The question here is at which biaxial strain in its plane the minimum direct gap of Ge2PBr (single layer) reaches 1.566 eV, within 0.009 eV. I answer it with calculations using r2SCAN in VASP 6.6.1. All structures had first been relaxed using PBE. For reference, the settings that can be run are -2.4, -1.2, 0, +1.2 and +2.4 %. Values in between cannot be computed directly.

I start at +1.2 %, which gives 1.472 eV. Too low so far. Since a single run gives no direction, a second one follows at 0 %, with 1.504 eV. From the last two runs, a linear estimate gives −2.3 %. The closest setting available is −2.4 %, and it gives 1.594 eV. Linearly, the last two runs point to about −1.7 %. The run at −1.2 %, as close as the settings allow, gives 1.562 eV. This meets the target of 1.566 eV within the tolerance, which ends the search.